### Memo: which of the crystals of space group P3m1 meets the wanted volume per atom

Goal: among 12 crystals of space group P3m1, find one with a volume per atom of 20.2 Å³ within 0.3 Å³. The volume per atom is computed with rev-vdW-DF2 in VASP for one candidate after another.

Known values of the mean atomic mass for all candidates:

| candidate | mean atomic mass (u) |
|---|---|
| Mn2PCl | 44.08 |
| CuReSe2S2 | 78.64 |
| AlTlPN | 69.09 |
| ZrMoTeSe3 | 91.95 |
| TiSnTe4 | 112.83 |
| Mo4Se7S | 80.72 |
| CrSeS | 54.34 |
| WMo2Te6 | 126.82 |
| GeSn5C4 | 71.42 |
| HfVSnSe6 | 91.33 |
| TaWTe2Se2 | 129.66 |
| SiPb4C3 | 111.61 |

I picked the candidate using earlier results for crystals of space group P3m1, where the volume per atom is mostly larger when the mean atomic mass is higher. For ZrMoTeSe3, the first candidate, I get 23.6 Å³. That is too high, so the next candidate should have a lower mean atomic mass. I chose AlTlPN, whose mean atomic mass is 69.09 u. It gives 17.7 Å³. A straight line through the last two results puts the target at a mean atomic mass of about 78.78 u. Of the remaining candidates, CuReSe2S2 comes nearest (78.64 u), and it gives 18.1 Å³. Since the result is below the target, I picked a crystal with a higher mean atomic mass: HfVSnSe6, at 91.33 u. It gives 23.7 Å³. The straight line through the last two results meets the target near a mean atomic mass of 83.40 u, so I ran Mo4Se7S, whose mean atomic mass of 80.72 u is the closest left. It gives 20.1 Å³. That matches the target of 20.2 Å³, and the search ends after five runs.